# Among crystals that contain cobalt: a crystal with a specified maximum atomic spin moment

This brief searches 8 crystals that contain cobalt for a maximum atomic spin moment of 3.01 μB within 0.05 μB. Candidates are calculated one by one with LDA (VWN) in FLEUR MaX-R8.1. Each structure had first been relaxed with LDA. Earlier calculations give the following density of states near the Fermi level for each candidate.

| candidate | DOS within 0.2 eV of the Fermi level (states/eV per atom) |
|---|---|
| Mn2Co4SiSb (R-3m) | 0.748 |
| Fe3Co (Cmmm) | 1.239 |
| Co3Ni3Pt2 (P-4m2) | 1.284 |
| Mn2Co4GeSb (R-3m) | 0.608 |
| FeCo (CsCl type) | 0.864 |
| Mn2CoAuO4 (Pmmm) | 0.413 |
| Co2B (I4/mcm) | 1.085 |
| CoNi2Pd3 (C2/m) | 1.290 |

For crystals that contain cobalt, earlier data link a higher density of states near the Fermi level to a smaller maximum atomic spin moment in most cases, and this steers the selection.

Candidate one is FeCo: 2.61 μB. Below target. Next is Mn2Co4GeSb, whose density of states near the Fermi level is lower, at 0.608 states/eV per atom. It returns 3.00 μB. Close enough to 3.01 μB, so this crystal is the one looked for.